### Which pressure brings Rb (bcc) to the wanted volume per atom

I searched for the pressure at which the volume per atom of Rb (bcc) is 73.82 Å³, give or take 3.00 Å³, using PBE in the unnamed plane-wave code. Keep in mind that the calculations can only be done at 0, 0.9, 2.1, 4.5, 9, 15, 22.5 and 30 GPa.

Starting at 0 GPa, the calculation gave 91.19 Å³. With the current value too high, and given that pressure lowers the volume per atom, the sensible next step was 9 GPa. It produced 40.88 Å³. A linear estimate from the last two runs gives about 3.11 GPa. Running at 2.1 GPa, the nearest setting available, gave 62.74 Å³. With the target between the values at 0 GPa and 2.1 GPa, the next setting was 0.9 GPa, which gave 73.52 Å³. With that, the target of 73.82 Å³ is met within the tolerance, and the search is done.